For CuH (wurtzite), the question is what biaxial strain in the (10-10) plane gives a strain normal to the plane of 1.24 %, within 0.20 %. Runs at different settings were calculated in VASP 6.6.1 with PBEsol. No settings other than -2, -1, +1 and +2 % can be used in the calculations.

The search starts at +2 %, where the result is −2.44 %.

The current result is too low. From physics it is known that a crystal that is stretched in a plane usually gets thinner across it. Following this, the next run used −1 % and gave 1.16 %.

With this value inside the tolerance, the search is finished.